**Search over the share of In replaced by Al for a target lattice parameter c of In3SbAs2 (I-4m2)**

We searched for the share of In replaced by Al that brought the lattice parameter c of In3SbAs2 (I-4m2) to 17.884 Å, within 0.060 Å, using SevenNet-l3i5 calculations performed with SevenNet. The grid of settings comprised 0, 16.7, 66.7, 83.3 and 100 % only.

The initial setting was 16.7 %, giving 18.955 Å.

The result exceeded the target. With only one point available, the direction of change was unknown, and a further run at 0 % gave 19.186 Å.

From the last two points, a linear estimate put the target at roughly 94 %. The closest setting, 100 %, was used next and gave 17.915 Å.

This lay close enough to the target of 17.884 Å, and the search stopped after three runs.